Calculations with PBE in VASP 6.6.1 are used to find a share of As replaced by N for AlGa2As2P (I-4m2). At that setting, the lattice parameter c should equal 14.076 Å within 0.100 Å. Runs are possible at 0, 25, 50, 75 and 100 %, and at no other setting.

The first setting is 50 %. It gives 15.339 Å. The value is too high, but one run gives no direction. A further run at 25 % is needed. It yields 16.185 Å. The result moved further from the target. The next setting, 75 %, lies on the other side. There the value is 14.713 Å. On a linear estimate, the target lies at about 97 %. The nearest setting we can use is 100 %. There the value is 14.104 Å. The target of 14.076 Å is thus met. The search required four runs.

The table below lists all runs described above, in the order in which they were made.

| share replaced (%) | c (Å) |
|---|---|
| 50 | 15.339 |
| 25 | 16.185 |
| 75 | 14.713 |
| 100 | 14.104 |